The aim is a band gap of 2.300 eV for Al2GaInO6 (Cm), within 0.007 eV. The strain along [100] under uniaxial stress required is searched for with PBE in Quantum ESPRESSO. Calculations are available for -1, -0.5, 0, +0.5 and +1 % only.

A first run at 0 % gives 2.337 eV.

The value is too high. Since one run does not show which way to go, a second run is made at +1 %, giving 2.270 eV.

A linear estimate from the last two runs places the target at about +0.55 %, so the nearest available setting, +0.5 %, is used. It gives 2.302 eV.

The target of 2.300 eV is met within the tolerance, and the search is stopped.